### Finding a crystal with a chosen shear modulus among crystals that contain indium

Target: shear modulus of 28.26 GPa ± 1.00 GPa among 11 crystals that contain indium. Candidates are calculated one by one with PET-OMAD-S in UPET.

The candidates and their mean nearest-neighbour distances, as found in earlier calculations, are as follows.

```
candidate    structure  mean nearest-neighbour distance (Å)
GaInHgTe4          I-4                               2.6966
Al4GaInP6         C222                               2.3785
Al4GaInP6           Cm                               2.3739
In6Se7          P2_1/m                               2.7215
InAlSb2           P3m1                               2.7069
Ga4InSb2As3         Cm                               2.5133
LiIn2Pt        Heusler                               2.8203
Sr2Zn4InTl        R-3m                               3.0384
AlIn2SbAs2        Imm2                               2.5975
Ga2InN3           P3m1                               1.9708
VZn2InAs4          I-4                               2.4155
```

Earlier results for crystals that contain indium show that those with a larger mean nearest-neighbour distance mostly have a lower shear modulus. This guides the choice of the next candidate. Starting with AlIn2SbAs2: 25.69 GPa. To bring the value up, Ga4InSb2As3 is chosen for its smaller mean nearest-neighbour distance (2.5133 Å). Result: 29.09 GPa. That is within the tolerance around the target of 28.26 GPa, so this crystal is the answer. The search took two runs.